## Finding a crystal with a target formation energy among crystals of four elements

Here we search among 10 crystals of four elements for a crystal with a formation energy of −1.4510 eV/atom, give or take 0.0900 eV/atom. Each candidate is calculated separately with r2SCAN in GPAW 26.7.0. For each candidate the mean atomic mass is known in advance, as the following table shows.

| candidate | structure | mean atomic mass (u) |
|---|---|---|
| CaZn2CdO4 | P3m1 | 43.4 |
| CsGeI2Br | P4/mmm | 107.8 |
| LuZnCuAs2 | P3m1 | 90.7 |
| Cd2SiSnAs4 | Ama2 | 83.9 |
| SnPb2TeSe2 | I4/mmm | 136.4 |
| ZrTiSi2Ge2 | C2 | 56.8 |
| Sr2NbAlO6 | Fm-3m | 39.1 |
| HfTi2V3N6 | C2/m | 42.6 |
| Mg4SiSnO8 | P3m1 | 26.6 |
| ScPbBiTe4 | I-4m2 | 138.8 |

We can let earlier results guide the search. Among crystals of four elements, those with a higher mean atomic mass have mostly also shown a higher formation energy.

1. We begin with ZrTiSi2Ge2, whose formation energy comes out as −0.4531 eV/atom.
2. To bring the value down toward the target, we pick a crystal with a lower mean atomic mass, namely Mg4SiSnO8 with 26.6 u. It yields −2.6237 eV/atom.
3. Estimate by straight line: mean atomic mass ≈ 42.9 u. Next HfTi2V3N6 (42.6 u): −1.4991 eV/atom.

That is close enough to −1.4510 eV/atom, which makes this crystal the one we wanted. We needed three runs to find it.